At what biaxial strain in the (0001) plane does Al2Ga3SbAs4 (R3m) reach a volume per atom of 24.546 Å³, within 0.040 Å³? I addressed this with a series of PBEsol calculations in VASP 6.6.1. Calculations can be carried out only at the following settings: 0, +0.8, +1.6 and +2.4 %.

The initial calculation at 0 % resulted in 23.940 Å³.

Given that stretching a crystal usually gives it more volume, and that the value so far was too low, the appropriate next setting was +1.6 %. At this setting I found 24.522 Å³.

This meets the target: at +1.6 % the value is 24.522 Å³, reached after two runs.